At what pressure does SrTe (rock salt) arrive at an isotopically pure lattice thermal conductivity at 300 K of 11.62 W/(m K), give or take 0.30 W/(m K)? The search below answers this with PET-MAD-S 1.6 calculations in UPET. Runs are available at 0, 1, 2 and 4 GPa and at no other settings.

To begin with, a run at 0 GPa gives 9.97 W/(m K). Since the opening run was already at an extreme setting and fell short, the search could only move in one direction from there. It turned next to 2 GPa, which yields 13.20 W/(m K). Fitting a straight line to the last two points puts the target near 1.0 GPa. At 1 GPa, the nearest setting available, the result is 11.58 W/(m K). The result sits close enough to the target to count as a hit, and the search finishes after three runs.

Taken together, the calculations described so far appear in the following table in the order in which they were run.

| pressure (GPa) | lattice thermal conductivity at 300 K, single isotopes (W/(m K)) |
|---|---|
| 0 | 9.97 |
| 2 | 13.20 |
| 1 | 11.58 |